**Finding the share of Ta replaced by Ti that gives TaC (rock salt) the wanted longitudinal speed of sound**

Using PET-OMAD-S in UPET, we look for the share of Ta replaced by Ti at which TaC (rock salt) has a longitudinal speed of sound of 5.956 km/s, give or take 0.200 km/s. The workflow supports runs at 0, 25, 50, 75 and 100 % and at no other settings.

Our first run is at 100 % and gives 9.839 km/s. A first run at the outermost setting gave a value that was too high. The only way to go from there is toward the other end, so we tried 50 % next and got 7.044 km/s. A linear estimate based on the last two runs gives about 31 %. The closest available choice is 25 %, which yields 6.420 km/s. Drawing a straight line through the last two results puts the target at about 6 %. We run at 0 %, the closest setting available, and get 5.934 km/s. This is close enough to the target of 5.956 km/s, and the search ends after four runs.